# Thickness of a film with (100) faces and the band gap of RbTlO (P4/nmm)

Question: at which thickness of a film with (100) faces does the band gap of RbTlO (P4/nmm) reach 1.4 eV, within 0.1 eV? Calculations with HSE06@PBE in GPAW 26.7.0 answer it. Structures: relaxed first with PBEsol, a separate method. The set of possible settings is fixed. It consists of 5.1, 7.6, 10.2 and 12.7 Å.

The search begins at 5.1 Å, with a result of 2.0 eV.

The first run used a setting at one end of the range. Its result was too high. Only settings on one side remain. The next run uses 10.2 Å and gives 1.0 eV.

Between 5.1 Å and 10.2 Å the value crosses the target. The run at 7.6 Å gives 1.4 eV.

The tolerance is met. The search stops here.

The runs described so far are listed below in order.

| thickness (Å) | band gap (eV) |
|---|---|
| 5.1 | 2.0 |
| 10.2 | 1.0 |
| 7.6 | 1.4 |